### Screening of crystals of space group Imm2 for a target band gap

Among 11 crystals of space group Imm2, a crystal with a band gap of 3.60 eV, within 0.10 eV, is sought. Candidates are calculated one after the other with mBJ in VASP. The structures used here had been relaxed beforehand with r2SCAN. Known values of the mean atomic mass are available for every candidate, as listed here.

```
candidate,mean atomic mass (u)
GaIn2As3,87
AlGa2SbAs2,73
ZnCd2SeS2,72
Zn2Cd3Te5,111
GaIn2N3,57
Si3Ge3N8,30
GaIn2Sb3,111
GaIn2P3,65
Cd5SeS4,77
Al2GaB2As5,52
YScAl2O6,28
```

The selection is guided by a trend seen in earlier results for crystals of space group Imm2: where the mean atomic mass is higher, the band gap is mostly smaller. A first calculation was made for AlGa2SbAs2, giving 1.26 eV. To bring the result up, a candidate with a lower mean atomic mass is needed. The next calculation is for YScAl2O6, with a mean atomic mass of 28 u, and gives 4.95 eV. According to a straight line through the last two results, a mean atomic mass of about 44 u is needed. The nearest remaining candidate, Al2GaB2As5 (52 u), gave 1.02 eV. A linear estimate from the last two results places the target near a mean atomic mass of 36 u. The closest remaining candidate is Si3Ge3N8, at 30 u, for which 3.56 eV was obtained. The target of 3.60 eV is met by this crystal, so the search is ended here.